Candidates are taken from 12 crystals of space group Fm-3m and calculated one by one with the unnamed plane-wave code at the r2SCAN+D3(BJ)-ATM level, until one has an electronic permittivity within 0.050 of 4.008.

For each candidate, the minimum direct gap from earlier calculations is listed below.

| candidate | minimum direct gap (eV) |
|---|---|
| Sr2NbInO6 | 4.2 |
| Sr2HfSiO6 | 4.9 |
| Sr2ScNbO6 | 3.3 |
| K2TaNbO6 | 2.3 |
| Ba2HfTiO6 | 2.9 |
| Sr2HfSnO6 | 4.9 |
| Sr2TaAlO6 | 4.2 |
| Sr2HfGeO6 | 5.4 |
| Sr2NbGaO6 | 3.8 |
| Cs2SiF6 | 8.2 |
| Cs2SeBr6 | 2.3 |
| Ba2TaAlO6 | 4.1 |

The choice of the next candidate follows a trend seen in earlier results for crystals of space group Fm-3m: a larger minimum direct gap mostly comes with a lower electronic permittivity. For Ba2HfTiO6, the first candidate, the calculation gives 5.038. The result exceeds the target. The next choice, Sr2HfSiO6, has a larger minimum direct gap of 4.9 eV and gives 3.932. The value is too low. Sr2TaAlO6, whose minimum direct gap is smaller at 4.2 eV, is calculated next and gives 4.018. This is the crystal being searched for, and the search ends.